Goal: find which of 14 crystals that contain germanium has a volume per atom of 12.19 Å³, within 0.60 Å³. The volume per atom is calculated for one candidate at a time with GFN1-xTB in tblite. The mean atomic mass is already known for every candidate and is listed below.

```
candidate          mean atomic mass (u)
Si2Ge4SnPb (P3m1)                  84.1
SiGe (P-3m1)                       50.4
Ge5Sn7 (P3m1)                      99.5
Si4GeSn (C222)                     50.6
Si6GePb (P3m1)                     56.0
Ge3Sn (C2/m)                       84.1
GeC (P3m1)                         42.3
SiGe3 (P-3m1)                      61.5
Ge2Sn (Cm)                         88.0
SiGe6Sn (P3m1)                     72.8
Ge6SnPb (Pm)                       95.2
Si4GeC5 (I-4m2)                    24.5
Ge11Sn (Cm)                        76.5
Si6GeSn (P1)                       45.0
```

The choice follows earlier results for crystals that contain germanium: those with a higher mean atomic mass mostly have a larger volume per atom as well.

A first calculation for SiGe gives 23.09 Å³. The value lies above the target. A lower mean atomic mass is called for, and Si4GeC5, at 24.5 u, gives 11.46 Å³. To raise the result, the next crystal has a higher mean atomic mass: GeC, at 42.3 u. Its calculation gives 12.42 Å³. Found after three runs: this crystal is within the tolerance of the target value.